# Tuning the band gap of CsNaS (P4/nmm) by pressure

Goal: a band gap of 3.049 eV for CsNaS (P4/nmm), within 0.004 eV, by choice of pressure. The runs are done with r2SCAN in Quantum ESPRESSO. The crystal structures were relaxed with PBEsol before these calculations. The calculations can be set up for the following settings and no others: 0, 0.5, 1 and 1.5 GPa.

Starting at 1 GPa gives 3.018 eV. This is too low, and one run does not show which way to go. A second run at 1.5 GPa gives 2.992 eV. Fitting a straight line to the last two results puts the target near 0.40 GPa. The run at 0.5 GPa, the nearest setting, gives 3.046 eV. The value is close enough to the target, so the search ends after three runs.